Calculations at the PBEsol level in VASP were used to locate the pressure at which FeRuBi2O6 (C2/m) attains a net spin moment per atom of 0.390 μB, to within 0.004 μB. Runs can be carried out only at 0, 1.5, 3 and 4.5 GPa, with no intermediate settings.

A first calculation at 0 GPa gives a value of 0.478 μB. With the first run placed at one end of the range of settings and its result too high, all remaining candidates lie on a single side. Among them, 1.5 GPa comes next, and it gives 0.454 μB. According to a linear estimate from the last two runs, the target is reached at about 5.5 GPa. At 4.5 GPa, the closest available setting, we find 0.391 μB. With this result inside the tolerance, the search stops, having taken three runs in total.